Substitution energy of point defects in crystals that contain aluminium: search for a target value

Among 11 point defects in crystals that contain aluminium, one with a substitution energy of 1.3 eV (tolerance 0.2 eV) is sought. Each candidate is calculated in turn at the PBE level in VASP. Values of change in volume per atom for each candidate, from earlier calculations, are listed below.

```
candidate	crystal structure	defect	change in volume (%)
Al2AsP	P-4m2	Ga-doped, cell of 32 atoms	0.036
Ta3Al5	P4/mmm	Si-doped, cell of 32 atoms	-0.534
Al3SbAs2	P3m1	P-doped, cell of 24 atoms	-1.014
Hf2Al3Cu	R-3m	Cd-doped, cell of 24 atoms	1.353
Al4GaInN6	P3m1	Hg-doped, cell of 36 atoms	2.942
AlGa2SbP2	P3m1	S-doped, cell of 24 atoms	1.352
TaAlB4	Pmmm	Pb-doped, cell of 24 atoms	7.334
CrAl10W	P312	Ge-doped, cell of 36 atoms	0.255
AlInCu2S4	I-4	Zn-doped, cell of 32 atoms	1.899
ScAlN2	Cm	Ti-doped, cell of 24 atoms	-1.429
AlGa2PN2	Cm	Zn-doped, cell of 24 atoms	-0.696
```

Earlier results for point defects in crystals that contain aluminium show that those with a larger change in volume per atom mostly have a higher substitution energy. This guides the choice of candidates.

The search starts with Hg-doped Al4GaInN6, which gives 6.6 eV.

Since the value is above the target, Ti-doped ScAlN2 is chosen next for its smaller change in volume per atom of -1.429 %. It yields 1.2 eV.

The crystal therefore matches the target, and no further candidates are needed.